The aim was to identify, among 13 crystals that contain gold, a crystal whose elastic constant C44 equals 15.03 GPa to within 2.00 GPa. Calculations at the PBEsol level were run with VASP 6.6.1 for one candidate at a time. The candidates are listed below together with their volume per atom, taken from earlier calculations.

| candidate | structure | volume per atom (Å³) |
|---|---|---|
| InAuS2 | R-3m | 23.485 |
| GaAu2 | I4/mmm | 16.636 |
| AuPd | CsCl type | 15.784 |
| Zn2Au | antifluorite | 17.930 |
| Rb4KNaAu2O2 | P4/mmm | 29.591 |
| InCu4Au | F-43m | 13.830 |
| VAu3 | P4/mmm | 16.103 |
| ScAuSn | half-Heusler | 22.050 |
| Ba2AuClO2 | R-3m | 25.151 |
| InAuSn | half-Heusler | 23.964 |
| LuAuSn | half-Heusler | 23.500 |
| AlAuS2 | R-3m | 19.046 |
| ScAuTe2 | R-3m | 31.426 |

Since, for crystals that contain gold, a larger volume per atom has mostly been accompanied by a lower elastic constant C44 in earlier results, candidates are chosen with this in view.

For InCu4Au, calculated first, the result was 51.79 GPa. A result above the target was obtained, so AlAuS2 was selected, having a larger volume per atom of 19.046 Å³. The calculation gave 12.48 GPa. A linear estimate from the last two results placed the target at a volume per atom of about 18.708 Å³. The nearest candidate left was Zn2Au (17.930 Å³), which gave 2.37 GPa. The result for Zn2Au moved away from the target, contrary to the rule of thumb. The volume per atom is therefore not the only factor, and the search was continued. A result below the target was obtained, so AuPd was selected, having a smaller volume per atom of 15.784 Å³. The calculation gave 100.85 GPa. Drawing a straight line through the previous two results pointed to a volume per atom of about 17.654 Å³. Among those left, GaAu2 (16.636 Å³) was closest. Its result was 16.10 GPa. This crystal meets the tolerance and is recorded as the result of the search, which required five runs.